This section determines the thickness of a film with (10-10) faces that brings the minimum direct gap of BP (wurtzite) to 2.278 eV, to within 0.020 eV, using HSEsol as implemented in VASP 6.6.1. The crystal structures were relaxed beforehand with a different method, PBE. Calculations are available only at the settings 8.3, 11.1, 13.9 and 16.6 Å.

Starting at 8.3 Å, the calculation produces 2.540 eV.

First run: extreme setting, value too high. Only the settings on one side remain, so 11.1 Å comes next. Result: 2.269 eV. This meets the target of 2.278 eV within the tolerance, and the search concludes after two runs.